Locating the share of N replaced by As at which GaN (wurtzite) attains a prescribed Young's modulus

Calculations with PBEsol in VASP are used to determine the share of N replaced by As at which GaN (wurtzite) attains a Young's modulus of 242.2 GPa, to within 10.0 GPa. The search is confined to the settings 0, 16.7, 66.7, 83.3 and 100 %, since these are the only ones at which a run can be made.

The search opens with a run at 66.7 %, which gives 138.3 GPa. The result falls short of the target. With only one run it is not yet known which way the setting should change, so a second run follows at 100 %, and it yields 105.9 GPa. As the result has moved away from the target, the search turns back to 16.7 %, on the other side, where the result is 219.5 GPa. Taking the last two results as lying on a straight line gives an estimate of about 0 % for the target. The closest setting available is 0 %, where the calculation gives 272.1 GPa. Between 0 % and 16.7 % there is no further setting to try, and neither of them brings the result within the tolerance of the target. The closest approach is that of 16.7 %, which gives 219.5 GPa. If the result varied linearly between the two, it would reach 242.2 GPa at about 9 %.